### Matching a target minimum direct gap in WMoSeS3 (P3m1) by varying the biaxial strain in the (0001) plane

The task is set for WMoSeS3 (P3m1). At which biaxial strain in the (0001) plane does its minimum direct gap come to 1.460 eV, within 0.020 eV? Calculations with revTPSS in VASP 6.6.1 are used to answer this. A separate method, PBE+D3(BJ), was used earlier to relax the structures. Runs are possible only at -2.25, -1.5, -0.75 and 0 %.

The search is started at 0 %. The result is 1.146 eV. Too low a value was returned by the first run. That run had been made at an extreme setting. For this reason the remaining candidates all lie on one side, and -0.75 % is taken next. The result is 1.246 eV.

By a linear estimate, about -2.35 % is needed. This is rounded to -2.25 %. There, 1.459 eV is obtained. The tolerance is met, so no further runs are needed.